Co4Ag5Sn3 (P3m1): setting the lattice parameter a through the choice of share of Co replaced by Pd

To find the share of Co replaced by Pd at which Co4Ag5Sn3 (P3m1) has a lattice parameter a of 4.5783 Å (within 0.0080 Å), I ran a series of PBEsol calculations in VASP. Calculations can only be run at the following settings: 0, 25, 50, 75 and 100 %.

At 0 %, the calculation gives 4.4142 Å. Since the starting point was an extreme setting and the result was too low, the search can only move in one direction. The next candidate is 50 %, and it yields 4.5234 Å.

Linearly, the target would be reached at about 75 %. The nearest setting available is 75 %, and it yields 4.5545 Å. Drawing a straight line through the two most recent points puts the target near 94 %, so the next run is at 100 %, the closest setting available, and it yields 4.5795 Å. That is close enough to the target of 4.5783 Å, and the search concludes after four runs.